This section determines the biaxial strain in the (001) plane at which LaMnAu2 (P4/mmm) has a volume per atom of 20.06 Å³, to within 0.03 Å³, using PBEsol calculations in Quantum ESPRESSO 7.5. I could run the calculations only at the following settings: -1, 0, +1 and +2 %.

The first run, at +2 %, gave 20.42 Å³. It is known that stretching a crystal usually gives it more volume. Because the current value was too high, this pointed to +1 % as the next setting, and the run there gave 20.25 Å³. A straight line through the last two runs reaches the target at about -0.1 %. The nearest available setting is 0 %, and it gave 20.05 Å³. This is within the tolerance, so the search ended there after three runs.